**Tuning the density of TiCrCN (R3m) through the biaxial strain in the (0001) plane**

At which biaxial strain in the (0001) plane does the density of TiCrCN (R3m) reach 6.001 g/cm³, within 0.010 g/cm³? We answer this with PBEsol calculations in VASP. The calculations are limited to a fixed set of settings, namely -3, -2, -1 and 0 %.

We start at 0 %, which gives 5.833 g/cm³. So far the value is too low. Since stretching a crystal usually lowers its density, the next run moves to the side that this points to, with -1 %, and gives 5.916 g/cm³. A linear estimate through the two most recent results points to about -2.0 %. At -2 %, the nearest setting available, we get 6.004 g/cm³. With the result inside the tolerance around the target of 6.001 g/cm³, the search is complete.

Here are all of the runs from this part, in the order in which they were made.

<table>
<tr><th>strain (%)</th><th>density (g/cm³)</th></tr>
<tr><td>0</td><td>5.833</td></tr>
<tr><td>-1</td><td>5.916</td></tr>
<tr><td>-2</td><td>6.004</td></tr>
</table>